Which of 9 crystals of three elements has a transverse speed of sound of 3.9 km/s, within 0.1 km/s, was determined by calculating the transverse speed of sound of the candidates one by one with PET-MAD-S 1.6 in UPET 0.3.1.

The mean atomic mass of each candidate, which is already known, is listed in the following table.

```
candidate              mean atomic mass (u)
Zn3Te2Se (Imm2)                        88.4
HfTaIr6 (Fm-3m)                       189.1
Ga4AsP3 (P-43m)                        55.8
Tl3Br2Cl (P-6m2)                      134.7
ZrTaSi2 (Cmmm)                         82.1
Ti3Nb2Al11 (P4mm)                      39.1
InIrAs (half-Heusler)                 127.3
CuAuSn (R-3m)                         126.4
Sc3AlN4 (Pmmm)                         27.2
```

Among crystals of three elements, a higher mean atomic mass has been found in earlier results to go mostly with a lower transverse speed of sound, and the selection was guided accordingly.

Initially, Zn3Te2Se was calculated, and its transverse speed of sound was found to be 2.2 km/s. A crystal with a lower mean atomic mass was required, since the result was too low. For Ti3Nb2Al11, with 39.1 u, the calculation yielded 4.1 km/s. A straight line through the last two results put the target at a mean atomic mass of about 44.3 u. Of the candidates left, Ga4AsP3 came nearest, at 55.8 u, and gave 3.2 km/s. The search was ended without a match after three runs. From the results obtained and the rule used to guide the search, the wanted crystal would be expected to have a mean atomic mass between 39.1 u and 55.8 u, but none of the untried candidates falls within this interval. The closest value was found for Ti3Nb2Al11, at 4.1 km/s.